Among 8 crystals of space group R3m that contain oxygen, one with a mean nearest-neighbour distance of 2.022 Å, within 0.010 Å, was sought. The mean nearest-neighbour distance was calculated for one candidate at a time with the unnamed code at the PBE level. For all candidates, the mean atomic mass was known beforehand. The values are given below.

```
candidate   mean atomic mass (u)
HgSiSnO                    90.85
AlInCdO4                   45.46
SrTiO3                     36.70
Mg4Se3O                    43.77
MnGaInO4                   43.35
Zn2Al2CdO6                 35.74
Zn2Ga2CdO6                 43.51
Zn2In2CdO6                 51.71
```

Among crystals of space group R3m that contain oxygen, a higher mean atomic mass has mostly been found together with a larger mean nearest-neighbour distance in earlier results. The choice of the next candidate is guided by this.

The calculations began with HgSiSnO, whose mean nearest-neighbour distance came out as 2.248 Å.

A result above the target was obtained, so Zn2In2CdO6 was selected, having a lower mean atomic mass of 51.71 u. The calculation gave 2.067 Å.

Drawing a straight line through the previous two results pointed to a mean atomic mass of about 41.98 u. Among those left, MnGaInO4 (43.35 u) was closest. Its result was 2.030 Å.

This crystal is therefore the one that was sought, and the search is ended.